To find which of 10 crystals of three elements reaches a Young's modulus of 355 GPa within 8 GPa, we ran PET-MAD-S 1.6+D3(BJ) calculations in UPET, one candidate at a time.

Values of volume per atom for all candidates were available from earlier calculations:

```
candidate         volume per atom (Å³)
Ga2SeS (P6_3mc)                   22.9
HfSnS4 (Imma)                     22.9
Hf3Si3N8 (R-3m)                   10.6
Ba3SrF8 (Pm-3m)                   18.7
Al2SbP (R3m)                      24.4
AlIn7Te8 (Cm)                     34.9
GaInSe2 (P-3m1)                   26.9
Mg3Te2S (I-4m2)                   29.1
SnSiO4 (P-42_1m)                   9.8
Ga2SeS (P-3m1)                    22.9
```

Earlier results for crystals of three elements showed that those with a larger volume per atom mostly have a lower Young's modulus. This guided the choice of candidates.

A first calculation for Ga2SeS (P-3m1) gave 54 GPa. The value was below the target. We moved to a smaller volume per atom and took SnSiO4 (9.8 Å³), which gave 352 GPa. It was within the tolerance, so this crystal was the one sought and the search stopped.